**On the choice of thickness of a film with (10-10) faces that gives CoPd (R-3m) a desired maximum atomic spin moment**

For CoPd (R-3m), the aim is to find the thickness of a film with (10-10) faces at which the maximum atomic spin moment comes to 2.005 μB within 0.005 μB. Calculations with PBE, carried out in SIESTA, settle the matter. The geometries on which these values rest were obtained earlier by relaxation with PBEsol. At our disposal are runs at the settings 3.8, 4.6, 5.3 and 6.1 Å and at no others, and it is within this set that the answer has to be found.

We begin at 3.8 Å, where the calculation gives 2.112 μB. The search began at an end of the available settings, where the result proved too high. With every remaining option on the opposite side, the natural next step was 5.3 Å, and it produced 2.031 μB. Since the last step moved towards the target without reaching it, the setting is carried on to 6.1 Å, which yields 2.006 μB. The value is within the tolerance, so the search stops at this point.